Screening films that contain sodium for a given value of electron affinity

Among 9 films that contain sodium, the aim is to find a crystal with an electron affinity of 1.153 eV, within 0.070 eV. The calculations use HSE06@PBE in GPAW 26.7.0 and treat one candidate at a time. All structures used here had first been relaxed with PBEsol.

Values of the band gap for all candidates come from earlier calculations and are shown here.

```json
[
  {"candidate": "NaF(110)", "crystal structure": "rock salt", "film": "9.8 Å", "band gap (eV)": 6.962},
  {"candidate": "NaLiS2(010)", "crystal structure": "C2/m", "film": "6.9 Å", "band gap (eV)": 2.005},
  {"candidate": "Na2S(111)", "crystal structure": "–", "film": "11 Å, Na at the surface", "band gap (eV)": 3.367},
  {"candidate": "NaLi2H3(10-10)", "crystal structure": "P-3m1", "film": "5.3 Å", "band gap (eV)": 3.558},
  {"candidate": "NaBiS2(100)", "crystal structure": "Fdd2", "film": "9.9 Å", "band gap (eV)": 1.394},
  {"candidate": "Na3YCl6(11-20)", "crystal structure": "R-3", "film": "10.5 Å", "band gap (eV)": 5.929},
  {"candidate": "Na2ZnGeO4(110)", "crystal structure": "C222_1", "film": "10.9 Å", "band gap (eV)": 4.386},
  {"candidate": "Na5Br2Cl3(001)", "crystal structure": "C2/m", "film": "12.8 Å", "band gap (eV)": 5.676},
  {"candidate": "NaZnF3(001)", "crystal structure": "Pnma", "film": "5.4 Å", "band gap (eV)": 6.291}
]
```

Since earlier results for films that contain sodium show that those with a larger band gap mostly have a smaller electron affinity, the band gap of each candidate offered a guide to where its electron affinity would lie.

For the first candidate, Na2ZnGeO4(110), the calculated electron affinity is 2.452 eV.

With the value too high, a candidate with a larger band gap follows. NaF(110), whose band gap is 6.962 eV, gives 1.122 eV.

With this, the search has found the crystal it was looking for after two runs.